The task is to find the pressure at which CsInCl4 (P4_2/nmc) has a band gap of 4.392 eV, within 0.009 eV, using LAK calculations in VASP. Structural relaxation was done beforehand, with PBEsol. The search is confined to 0, 2, 4 and 8 GPa, as these are the only settings at which runs can be made.

The first run, at 0 GPa, gives 4.536 eV.

With the first run at a limit of the range and its value too high, the remaining candidates all lie on one side. Trying 4 GPa next gives 4.387 eV.

That meets the target within the tolerance, so no further runs are needed.